Which of 13 crystals of four elements has a Debye temperature of 210 K, within 20 K? We calculate the Debye temperature with PET-MAD-S 1.6 in UPET, one candidate at a time.

Each candidate comes with a known mean atomic mass, listed here.

| candidate | mean atomic mass (u) |
|---|---|
| WMoSiB (P3m1) | 80 |
| GaIn2AsP2 (Cm) | 73 |
| Hf2TaSi3C6 (P3m1) | 58 |
| Ta2NbSiC4 (P3m1) | 66 |
| SrPd2AsP (I4mm) | 81 |
| Sc3Ga2InN6 (P2/m) | 39 |
| GeSn2Te2Se (P-3m1) | 107 |
| ZnHgTeSe (Pmm2) | 118 |
| Nb2Mo2CN3 (P3m1) | 54 |
| K2ZnCdP2 (P-6m2) | 53 |
| NaAgAu2F8 (I422) | 56 |
| GaIn2SbAs2 (I-4m2) | 95 |
| Zr2TiNbN4 (P-6m2) | 47 |

The choice of the next candidate follows a trend seen in earlier results for crystals of four elements: a higher mean atomic mass mostly comes with a lower Debye temperature.

1. We take Ta2NbSiC4 first and obtain a Debye temperature of 458 K.
2. The value lies above the target. We therefore choose GeSn2Te2Se, with a higher mean atomic mass of 107 u, and obtain 221 K.

With this crystal the search reaches its goal. It takes two runs in all.